We look for the thickness of a film with (11-20) faces that gives InSb (wurtzite) a minimum direct gap of 0.9 eV, within 0.1 eV, using PBE calculations in VASP. The available runs cover 4.7, 7, 9.4 and 11.7 Å and nothing in between.

The search opens at 11.7 Å, where the result is 0.7 eV. The search began at one boundary of the settings, where the value proved too low. Moving to the only side left, it tries 7 Å and finds 1.1 eV. The target lies between the results at 7 Å and 11.7 Å, so the next run goes to 9.4 Å, between the two. It gives 0.9 eV. With the target reached within the tolerance, no further runs are needed. In total the search took three runs.

For reference, the runs appear below in the sequence in which they were made.

| thickness (Å) | minimum direct gap (eV) |
|---|---|
| 11.7 | 0.7 |
| 7 | 1.1 |
| 9.4 | 0.9 |